# Screening crystals that contain hafnium for a given band gap

This section searches 16 crystals that contain hafnium for a band gap of 5.93 eV, with a tolerance of 0.20 eV. The band gap of each candidate is computed in turn with VASP 6.6.1 at the mBJ level. The geometries were taken from earlier relaxations with LDA. Each candidate is listed below with its known mean atomic mass.

| candidate | mean atomic mass (u) |
|---|---|
| ZrHf2TiS8 (P-42m) | 62.71 |
| ZrHfW2O10 (P1) | 56.96 |
| Zr2HfTiO8 (Pmm2) | 44.73 |
| HfSiO4 (Cmmm) | 45.10 |
| Li2HfO3 (C2/m) | 40.06 |
| HfHg2Se4 (I-4) | 127.94 |
| Hf2GeN4 (P2_1/m) | 69.38 |
| HfSi2O6 (C222) | 36.74 |
| BaSrHf2O6 (Amm2) | 67.79 |
| ZrHfSi2O8 (I-4m2) | 37.82 |
| Sr2HfTiO6 (I4/m) | 49.76 |
| Li2HfMoO6 (R-3) | 38.43 |
| HfSnPb2O6 (P4/mmm) | 80.76 |
| Hf3GeSn4N8 (Pm) | 74.69 |
| HfSiSnO6 (P2) | 46.81 |
| HfSnN2 (Ima2) | 81.30 |

Among crystals that contain hafnium, a higher mean atomic mass has mostly gone together with a smaller band gap in earlier results, and the choice was made accordingly.

The first candidate is HfSnPb2O6, with a band gap of 3.67 eV. Because the result is too low, Sr2HfTiO6 is calculated next, as its mean atomic mass of 49.76 u is lower. It gives 3.93 eV. Too low a value calls for a lower mean atomic mass. The next candidate, ZrHfSi2O8 with 37.82 u, gives 6.02 eV. The result matches the target of 5.93 eV, so this is the crystal sought. The search took three runs.